The goal here is to find, among 12 crystals that contain tantalum, a crystal with a formation energy of -2.206 eV/atom, within 0.100 eV/atom. Each candidate is calculated separately with rSCAN in VASP 6.6.1. Before the search begins, the mean atomic mass is known for every candidate. The table lists these values.

```
candidate           mean atomic mass (u)
Ta2RuW (Heusler)                  161.70
ZrTaC2 (P4/mmm)                    74.05
TaPb2BiO6 (Amm2)                   90.03
TaAl10W (P312)                     52.88
ZrTa (P-3m1)                      136.09
TaCrC2 (R-3m)                      64.24
Ta2IrW (Heusler)                  184.49
Rb2TaNbO6 (Fm-3m)                  54.08
TaWSb2 (P-6m2)                    152.08
TaN (WC type)                      97.48
Ta2MoB6 (R-3m)                     58.08
TaAlGe2O6 (P4/mmm)                 44.92
```

The choice of candidate is guided by earlier results for crystals that contain tantalum, in which a higher mean atomic mass mostly came with a higher formation energy.

For TaCrC2, the first candidate, the calculated formation energy is -0.350 eV/atom. The value lies above the target. We therefore choose a crystal with a lower mean atomic mass, namely TaAlGe2O6 (44.92 u), which gives -2.140 eV/atom. Since this is close enough to -2.206 eV/atom, we have found the crystal and stop here after two runs.